## Worked solution: matching the lattice parameter b of Mg2C3 (Pnnm) by choice of pressure

Problem: at which pressure does the lattice parameter b of Mg2C3 (Pnnm) reach 6.169 Å, within 0.010 Å? I answer this with HSE06 calculations in VASP. I can only carry out calculations at 0, 3, 6 and 12 GPa and at no other setting.

I start at 0 GPa, which gives 6.395 Å. 3 GPa is the next setting I try, because the value is too high and pressure usually shortens the lattice parameters. It yields 6.328 Å.

A straight line through the last two runs reaches the target at about 10.1 GPa. The nearest available setting is 12 GPa, which gives 6.172 Å. This satisfies the tolerance, so no further run is needed.

For reference, here are all the runs described above, in the order they were carried out.

| pressure (GPa) | b (Å) |
|---|---|
| 0 | 6.395 |
| 3 | 6.328 |
| 12 | 6.172 |